I tried to identify which of 14 crystals of space group P6_3/mmc has a Young's modulus matching 92.8 GPa within 10.0 GPa. For this I ran PET-MAD-S 1.6 calculations in UPET, one candidate at a time. I started from earlier calculations of the volume per atom, which I collected for all candidates in this table:

```
candidate  volume per atom (Å³)
TiAlMo2C2                 12.21
Li9Ge4                    15.55
Hf4SiC3                   14.04
K2LiAs                    29.73
LiCdCu2                   14.85
AlCuO2                     9.92
WMo2N3                     9.99
Ti4SiC3                   11.63
GaInO3                    11.49
Zr4SiC3                   14.77
Sn                        35.57
Ti3AlSi2                  17.00
HfTiSi                    16.68
MgReN2                     9.47
```

Earlier results for crystals of space group P6_3/mmc show that those with a larger volume per atom mostly have a lower Young's modulus. I used this to guide my choice.

I began the search with Hf4SiC3 and obtained 300.0 GPa.

The value was too high. I therefore picked Ti3AlSi2, with a larger volume per atom of 17.00 Å³, and got 103.9 GPa.

This was too high, so I chose a crystal with a larger volume per atom next: K2LiAs, whose volume per atom is 29.73 Å³. It gave 26.4 GPa.

In the end, the search gave no crystal in the range I needed. My results and the search rule placed the wanted volume per atom between 17.00 Å³ and 29.73 Å³, and none of the candidates still open to me has a value there. The nearest result I obtained belongs to Ti3AlSi2, with 103.9 GPa.